# Progress on screening crystals of space group P4/mbm by maximum zone-centre phonon frequency without LO shift

Among 12 crystals of space group P4/mbm, we are looking for a maximum zone-centre phonon frequency without LO shift of 480.00 cm⁻¹, within 20.00 cm⁻¹, calculating one candidate after another with PBE in VASP 6.6.1.

For each candidate, the volume per atom is known from calculations done before. The values are:

| candidate | volume per atom (Å³) |
|---|---|
| RbScF4 | 17.85 |
| K3TiF7 | 17.01 |
| Li2HCl | 13.98 |
| LiTaO3 | 11.62 |
| RbTlF4 | 20.35 |
| Sr2TiSnO6 | 12.96 |
| Sr2HfSnO6 | 13.83 |
| LiSc2Ga2 | 19.46 |
| RbBF4 | 12.80 |
| RbAlF4 | 14.54 |
| KSrBr3 | 39.96 |
| Na2HCl | 18.93 |

We lean on earlier results for crystals of space group P4/mbm, in which a larger volume per atom mostly goes together with a lower maximum zone-centre phonon frequency without LO shift.

The search opens with Sr2HfSnO6. Its maximum zone-centre phonon frequency without LO shift is 787.19 cm⁻¹. That is too high, so we moved to a crystal with a larger volume per atom: RbTlF4, at 20.35 Å³. It gives 481.52 cm⁻¹. With that, we have found the crystal we wanted, and no further candidates need checking.